Search among 13 crystals that contain lanthanum for a bulk modulus of 45 GPa, tolerance 5 GPa. Method: PET-OMat-S in UPET 0.3.1, one candidate per run. From earlier calculations, the mean nearest-neighbour distance of every candidate is known. It is listed below.

```
candidate           mean nearest-neighbour distance (Å)
La6AlSn (P4/mmm)                                 3.5264
La2ZnCu2Sn (Pc)                                  2.6765
Cs3LaLu2S6 (C2/m)                                2.9284
LaVSO2 (P4/mmm)                                  2.2588
LaMgTl (P-62m)                                   3.1480
LaO (rock salt)                                  2.5807
LaZrGa2Pb2 (Amm2)                                2.9503
La2VAlO6 (P4/mmm)                                2.0727
La2Ni4Si3Ge (Amm2)                               2.5064
LaGdPt4 (F-43m)                                  2.9099
La2FeCoSi2 (P-4m2)                               2.5673
Th2LaCd3Ir3 (Amm2)                               2.9026
LaEuTi2O6 (P4/mmm)                               2.1314
```

Guide for the choice: among crystals that contain lanthanum, a larger mean nearest-neighbour distance has mostly come with a lower bulk modulus in earlier results.

Start: LaVSO2, with a bulk modulus of 125 GPa. Too high, so we look for a larger mean nearest-neighbour distance. Cs3LaLu2S6 has 2.9284 Å. It gives 40 GPa. That matches the target of 45 GPa. This is the crystal sought.